Problem: which of 12 crystals that contain chlorine has a linear thermal expansion coefficient at 300 K of 18.5 ×10⁻⁶/K, within 0.9 ×10⁻⁶/K? The linear thermal expansion coefficient at 300 K is calculated with PBEsol in Quantum ESPRESSO, one candidate at a time. Known shear moduli of the candidates, from earlier calculations, are listed below.

| candidate | shear modulus (GPa) |
|---|---|
| LiCl (rock salt) | 23.7 |
| Li3AgCl4 (Pm-3m) | 16.8 |
| CaClF (P4/nmm) | 29.7 |
| Sr2NCl (R-3m) | 32.1 |
| PbClF (P4/nmm) | 21.2 |
| BaSrCl4 (P4/mmm) | 13.6 |
| RbKCl2 (P4/mmm) | 9.1 |
| K2PtCl4 (P4/mmm) | 8.5 |
| RbCl (CsCl type) | 11.6 |
| AlCl3 (R-3c) | 34.1 |
| Rb2BrCl (P4/mmm) | 7.6 |
| Ba2SbCl (R-3m) | 13.1 |

Since earlier results for crystals that contain chlorine mostly pair a higher shear modulus with a smaller linear thermal expansion coefficient at 300 K, this trend directs the search.

First comes Rb2BrCl. Its linear thermal expansion coefficient at 300 K is 39.9 ×10⁻⁶/K. Above the target: a higher shear modulus is needed, and LiCl, at 23.7 GPa, gives 41.7 ×10⁻⁶/K. The rule of thumb fails for LiCl, whose result moved away from the target. Since shear modulus does not settle it alone, the search goes on. To bring the value down, AlCl3 is taken next, since its shear modulus is higher (34.1 GPa). The result is 19.0 ×10⁻⁶/K. That matches the target of 18.5 ×10⁻⁶/K, and the search stops after three runs.